Tuning the transverse strain of FeCoNiPd (Pmmm) by strain along [010] under uniaxial stress

This entry determines, by SevenNet-l3i5 calculations in SevenNet, the strain along [010] under uniaxial stress at which FeCoNiPd (Pmmm) attains a transverse strain of -0.73 % within 0.09 %. For this question I am restricted to runs at -3, -1.5, +1.5 and +3 %.

I start at -3 % and obtain 1.12 %. I next try -1.5 %, because the current value is too high and a crystal that is stretched in one direction usually shrinks across it. The run gives 0.53 %. On a straight line through the last two runs the target lies at about +1.7 %, so I go to +1.5 %, the nearest setting on offer. It gives -0.49 %. The last step went the right way but not far enough, so I go on to +3 %. It gives -0.93 %. Since the settings +1.5 % and +3 % are adjacent and bracket -0.73 % without either coming within the tolerance, no setting satisfies the target. I take +3 %, with -0.93 %, as the closest result. Linear interpolation between the two suggests about +2.3 %.

The following table collects the runs I have described, kept in the order I ran them.

```
strain (%)  transverse strain (%)
-3                           1.12
-1.5                         0.53
1.5                         -0.49
3                           -0.93
```